Selecting from films that contain cadmium by ionisation energy

Which of 10 films that contain cadmium has an ionisation energy of 5.65 eV, within 0.07 eV? We calculated the ionisation energy with PBEsol in GPAW 26.7.0, one candidate at a time.

For each candidate, the mean nearest-neighbour distance is known from earlier calculations, as shown in the following table.

| candidate | crystal structure | film | mean nearest-neighbour distance (Å) |
|---|---|---|---|
| Na2CdCl4(010) | Pbam | 17.7 Å | 2.6349 |
| Cd3TeSeS(11-20) | P3m1 | 4.3 Å | 2.5388 |
| CdHgS2(11-20) | R3m | 8.3 Å | 2.4720 |
| CdSnO3(0001) | R-3 | 15.0 Å | 2.0825 |
| CaCd2As2(11-20) | P-3m1 | 6.6 Å | 2.7180 |
| CdTe(110) | zinc blende | 9.2 Å | 2.7580 |
| Cd2HgTe2S(010) | Imm2 | 6.7 Å | 2.6382 |
| CdZnS2(11-20) | R3m | 7.9 Å | 2.3273 |
| MnZnCdTe3(010) | Imm2 | 6.6 Å | 2.6545 |
| ZnCd2Te3(11-20) | P3m1 | 6.7 Å | 2.6769 |

Earlier results for films that contain cadmium show that those with a larger mean nearest-neighbour distance mostly have a lower ionisation energy. We used this to guide the choice. We began with CdZnS2(11-20), which gives 6.04 eV. The value is too high. The next candidate, CdHgS2(11-20), has a larger mean nearest-neighbour distance of 2.4720 Å and gives 5.78 eV. A straight line through the last two results points to a mean nearest-neighbour distance near 2.5443 Å. The nearest candidate left is Cd3TeSeS(11-20) (2.5388 Å), and it gives 5.66 eV. It is therefore the crystal we were looking for. The search took three runs.